Goal: a minimum optical phonon frequency of 108 cm⁻¹, within 3 cm⁻¹, among 11 crystals of space group Pmn2_1. Candidates are calculated singly with PET-OMat-S in UPET 0.3.1. Before the search, the bulk modulus of each candidate is known from previous calculations, as listed below.

```
candidate   bulk modulus (GPa)
IrGeP                   161.53
MgCuSe2                  53.07
Li2AlGaO4                94.24
ZrTaSiGe                101.66
CuAgAs2Te2               46.90
CuAg2Sn                  81.19
AuPdGe2                  97.93
NiPtSiGe                146.57
TiCoGe2                 133.19
FeNiGe2                 138.07
NiCuAgSn                110.93
```

Among crystals of space group Pmn2_1, a higher bulk modulus mostly goes with a higher minimum optical phonon frequency, as earlier results show. The search uses this to pick candidates.

The calculation for TiCoGe2, the first candidate, gives 75 cm⁻¹. The value falls short of the target. A crystal with a higher bulk modulus is next, IrGeP with 161.53 GPa, and it gives 109 cm⁻¹. This is the crystal sought. It was found after two runs.